# Mean nearest-neighbour distance as a criterion for choosing among crystals of space group R-3m

This entry searches 12 crystals of space group R-3m for a mean nearest-neighbour distance of 2.34 Å, allowing a deviation of 0.03 Å. Each candidate is calculated separately with vdW-DF3-opt1 in Quantum ESPRESSO 7.5. Each candidate is listed below with its mean atomic mass, a quantity already known:

| candidate | mean atomic mass (u) |
|---|---|
| Sc2GeTe | 73 |
| PdIrO2 | 83 |
| Bi | 209 |
| CoPdO2 | 49 |
| BaZnO2 | 59 |
| Sc2GeS | 49 |
| PdRuO2 | 60 |
| As | 75 |
| Sc2GeSe | 60 |
| SrTl2O2 | 106 |
| SrZnO2 | 46 |
| PdRhO2 | 60 |

The selection is guided by a trend found earlier for crystals of space group R-3m: those with a higher mean atomic mass tend to have a larger mean nearest-neighbour distance.

PdRhO2 is calculated first and gives 2.00 Å. As the result falls short of the target, the next candidate should have a higher mean atomic mass. SrTl2O2, with 106 u, gives 2.54 Å. The last two results, joined by a straight line, suggest a mean atomic mass of about 89 u. Among the candidates not yet calculated, PdIrO2 (83 u) is closest. It gives 2.02 Å. The search ends without a match. From the results so far and the rule that guided the search, the wanted crystal should have a mean atomic mass between 83 u and 106 u. None of the untried candidates falls in that range. The closest result was that of SrTl2O2, at 2.54 Å.